Which of 13 crystals of space group Pmm2 that contain platinum has a density of states near the Fermi level of 0.72 states/eV per atom, within 0.04 states/eV per atom? The density of states near the Fermi level is calculated with PBEsol in VASP for one candidate at a time.

The table below lists the mean nearest-neighbour distance of every candidate, taken from earlier calculations.

```
candidate    mean nearest-neighbour distance (Å)
Pt2WMo                                      2.73
NiCu2Pt                                     2.51
Mn2Ni3Pd2Pt                                 2.56
LaPt2GeAs                                   2.66
NbPt2Mo                                     2.75
CoNi2Pt                                     2.50
MnFeCo2Pt4                                  2.58
AgAuPt2                                     2.77
Ni3Pd2PtRu2                                 2.58
NiCu5AgPt                                   2.52
MnNi6Pt                                     2.49
MnFeNi3Pt3                                  2.57
Fe2Ni2PdPt3                                 2.59
```

Among crystals of space group Pmm2 that contain platinum, a larger mean nearest-neighbour distance mostly goes with a smaller value of density of states near the Fermi level, according to earlier results. The search makes use of this.

The search starts with Ni3Pd2PtRu2, whose density of states near the Fermi level comes out as 1.59 states/eV per atom. Too high a value calls for a larger mean nearest-neighbour distance, so AgAuPt2 (2.77 Å) follows. It gives 0.47 states/eV per atom. The last two results, joined by a straight line, point to a mean nearest-neighbour distance of about 2.73 Å. Pt2WMo, with 2.73 Å, is the closest remaining candidate and gives 0.70 states/eV per atom. This is the crystal that was looked for, and the search ends.